## NbPI (P-6m2): volume per atom against pressure

Search over pressure for NbPI (P-6m2). Goal: volume per atom = 21.9 Å³ within 0.1 Å³. Runs: rev-vdW-DF2, VASP. Runs are available only at 0, 0.5, 1, 1.5 and 2 GPa.

The first calculation, at 0 GPa, gives 25.1 Å³. 0.5 GPa was chosen next because pressure lowers the volume per atom and the value so far is too high. It gives 24.7 Å³. Right direction, not far enough. Next at 1 GPa: 22.3 Å³. The last step helped but did not reach the target, so 2 GPa is next. It gives 21.9 Å³. This is within the tolerance around the target of 21.9 Å³, so the search ends here after four runs.